## Screening crystals of space group R-3 by minimum direct gap

Out of 12 crystals of space group R-3, we want one whose minimum direct gap comes to 4.129 eV, with a tolerance of 0.200 eV. The minimum direct gap is computed with HSE06@PBE in GPAW 26.7.0, one candidate after another. We did not relax the structures with the same method. They had already been relaxed with PBE. The following table gives the known mean atomic mass for each candidate.

| candidate | mean atomic mass (u) |
|---|---|
| Tl6TeO6 | 111.53 |
| AlInS3 | 47.60 |
| ZnIn2GeO6 | 46.36 |
| Ga2O3 | 37.49 |
| In2O3 | 55.53 |
| Na2MgSi2O6 | 20.22 |
| NaTaO3 | 50.39 |
| AlGaO3 | 28.94 |
| ZnSnO3 | 46.42 |
| HfWH2O6 | 46.03 |
| Al2O3 | 20.39 |
| CdSnO3 | 55.82 |

Earlier results for crystals of space group R-3 show that those with a higher mean atomic mass mostly have a smaller minimum direct gap. We use this to guide the choice.

We start with CdSnO3, which gives 2.521 eV. Too low. We pick AlGaO3, whose mean atomic mass is lower at 28.94 u, and obtain 5.554 eV. A straight line through the last two results puts the target at a mean atomic mass of about 41.57 u. Among the remaining candidates, Ga2O3 comes nearest (37.49 u), and it gives 4.222 eV. Ga2O3 meets the target with 4.222 eV, after three runs.